This section searches 12 crystals that contain fluorine for a mean nearest-neighbour distance of 2.36 Å within 0.02 Å. Each candidate is calculated in turn with WC in SIESTA 5.4.2.

The mean atomic mass of each candidate is already known and appears in the following table.

| candidate | mean atomic mass (u) |
|---|---|
| CaF2 (Pnma) | 26.0 |
| SrCdF4 (P4/mmm) | 46.0 |
| SnPF (P-6m2) | 56.2 |
| BiF3 (Fm-3m) | 66.5 |
| Na2LiF3 (P-3m1) | 18.3 |
| MoSnO4F2 (Pmmm) | 39.6 |
| CaF2 (fluorite) | 26.0 |
| KMgF3 (cubic perovskite) | 24.1 |
| Cu5Br4F (I4/mmm) | 65.6 |
| GaH3NF3 (Aem2) | 18.0 |
| KZnF3 (cubic perovskite) | 32.3 |
| SbF3 (Fm-3m) | 44.7 |

For crystals that contain fluorine, earlier results link a higher mean atomic mass to a mostly larger mean nearest-neighbour distance, and the search relies on this link. For the first candidate, CaF2 (Pnma), the calculation yields 2.30 Å. To bring the result up, we take a crystal with a higher mean atomic mass, namely KZnF3 at 32.3 u. Its result is 2.20 Å. The result for KZnF3 moves away from the target, against the rule of thumb, so the mean atomic mass does not decide the matter on its own. We continue with MoSnO4F2, whose mean atomic mass is higher at 39.6 u, because the last result is too low. This yields 1.91 Å. With MoSnO4F2, the search moves away from the target instead of toward it, so the mean atomic mass is not the only factor. Since the result is too low, the next candidate has a higher mean atomic mass. We choose Cu5Br4F (65.6 u) and obtain 2.35 Å. This crystal meets the target of 2.36 Å, and the search stops.